Calculations with PET-OMAD-S in UPET are used to find which of 10 crystals that contain zirconium has an elastic constant C44 of 108.0 GPa to within 7.0 GPa, treating one candidate at a time.

The table below lists the formation energy of each candidate, as obtained in earlier calculations.

```
candidate,structure,formation energy (eV/atom)
ZrTiGe2,P-6m2,-0.676
ZrVWC3,P3m1,-0.455
ZrSiC2,R3m,0.045
ZrIrSi3,I4mm,-0.623
ZrC,rock salt,-0.936
ZrV2,cubic Laves,0.046
Zr4Al2CN,P-3m1,-0.968
ZrMoN2,R-3m,-1.132
Zr2MoN3,P-3m1,-1.405
Zr2TaGe2,P4/mbm,-0.792
```

In earlier results for crystals that contain zirconium, the formation energies and elastic constants C44 mostly move in opposite directions: a higher formation energy goes with a lower elastic constant C44. The search draws on this.

1. For Zr2TaGe2, the first candidate, the result is 92.2 GPa.
2. To bring the result up, a candidate with a lower formation energy is needed. The next calculation is for ZrC, with a formation energy of -0.936 eV/atom, and gives 112.3 GPa.

The result matches the target of 108.0 GPa within the tolerance, so this crystal is the one sought, found after two runs.